This memo reports a search among 9 crystals that contain magnesium for one with a formation energy of -0.826 eV/atom, to within 0.080 eV/atom. Candidates are calculated one after another with r2SCAN using VASP.

Known values of the mean nearest-neighbour distance, from earlier calculations, are as follows.

<table>
<tr><th>candidate</th><th>mean nearest-neighbour distance (Å)</th></tr>
<tr><td>Mg3Te2S (C2/m)</td><td>2.7785</td></tr>
<tr><td>MgCd4HgSe6 (Cm)</td><td>2.6309</td></tr>
<tr><td>MgAlMo4 (C2/m)</td><td>2.6768</td></tr>
<tr><td>MgCdGe (half-Heusler)</td><td>2.7760</td></tr>
<tr><td>La4MgIn3Ag8 (Pm-3m)</td><td>3.1060</td></tr>
<tr><td>CaMgMn3O8 (Cm)</td><td>1.9167</td></tr>
<tr><td>MgCdTe2 (I-42d)</td><td>2.8067</td></tr>
<tr><td>Mg3Cd2O5 (Immm)</td><td>2.1350</td></tr>
<tr><td>Ca2MgSbN (P4/mmm)</td><td>2.4959</td></tr>
</table>

Within crystals that contain magnesium, the mean nearest-neighbour distance and the formation energy have tended to rise together: those with a larger mean nearest-neighbour distance mostly have a higher formation energy. This informs the choice.

Ca2MgSbN was calculated first and gives -1.120 eV/atom. That is too low, so a crystal with a larger mean nearest-neighbour distance is next: MgCd4HgSe6, with a mean nearest-neighbour distance of 2.6309 Å. It gives -0.782 eV/atom. Since this crystal fits, the search stops after two runs.